Which of 11 crystals of space group P6_3/mmc has a Young's modulus of 15 GPa, within 3 GPa? We calculate the Young's modulus one candidate at a time with PBE in GPAW 26.7.0.

The table below gives the volume per atom of each candidate, taken from earlier calculations.

| candidate | volume per atom (Å³) |
|---|---|
| AlInTe3 | 32.3 |
| TiGe | 21.7 |
| NaNbSe2 | 20.7 |
| Li3Sb | 19.8 |
| BaAuBi | 33.9 |
| K3Bi | 46.0 |
| NaBeAs | 19.2 |
| YN | 17.2 |
| NaBr | 33.3 |
| Li3As | 16.3 |
| Li3Bi | 21.3 |

Among crystals of space group P6_3/mmc, a larger volume per atom has mostly gone with a lower Young's modulus in earlier results, which helped direct the search.

We begin with Li3As, which gives 70 GPa. The result is above the target, so AlInTe3, with a larger volume per atom of 32.3 Å³, is calculated next and gives 30 GPa. This is too high, so a crystal with a larger volume per atom comes next: BaAuBi, whose volume per atom is 33.9 Å³. It gives 54 GPa. With BaAuBi, the result moves away from the target despite the rule of thumb, so the volume per atom is not the only factor. The search goes on. Since the result lies above the target, we turn to a crystal with a larger volume per atom, namely K3Bi (46.0 Å³), which yields 15 GPa. This crystal therefore meets the target of 15 GPa, which completes the search after four runs.